### Finding the pressure that gives TaNbAl6 (C2/m) a chosen lattice parameter b

Using PBEsol in VASP, we look for the pressure at which TaNbAl6 (C2/m) has a lattice parameter b of 3.76 Å, give or take 0.01 Å. Only the settings 0, 2, 4 and 8 GPa can be used for runs.

We start at 0 GPa and obtain 3.83 Å. The next run uses 4 GPa. It was chosen because the value so far is too high and because pressure usually shortens the lattice parameters. The result is 3.79 Å.

From a straight line through the last two points, the target should lie near 7.0 GPa. The nearest setting we can use is 8 GPa, and it gives 3.76 Å. The result is within the tolerance, which ends the search.

The following table gives each run from the steps above, in the order in which they were made.

```
pressure (GPa)  b (Å)
0                3.83
4                3.79
8                3.76
```